Search among 12 crystals of space group P31m for a band gap of 4.1 eV (tolerance 0.1 eV). Each candidate run separately, r2SCAN in GPAW. Crystal structures were relaxed with PBEsol before these calculations.

Mean atomic mass of each candidate, already known:

| candidate | mean atomic mass (u) |
|---|---|
| Zn3Be3TeSe3S2 | 54.32 |
| Al2GaIn3N6 | 46.02 |
| Zn3Be3Te2Se3S | 62.28 |
| SiGe2Sn | 73.01 |
| AlGa5N6 | 38.30 |
| Al9Ga2InN12 | 27.72 |
| PtBi2 | 204.35 |
| Mn3Co3SO5 | 37.81 |
| ScAl3In2N6 | 36.63 |
| ScAl2B3N6 | 17.95 |
| MgZn2O3 | 33.84 |
| Ga6As5N | 67.25 |

The choice of candidates relies on earlier results for crystals of space group P31m, in which a higher mean atomic mass has mostly come with a smaller band gap.

1. Mn3Co3SO5 first. Result 0.0 eV.
2. To bring the result up, ScAl2B3N6 is calculated next, with a lower mean atomic mass of 17.95 u. It gives 4.1 eV.

Accepted as the crystal looked for. Total: two runs.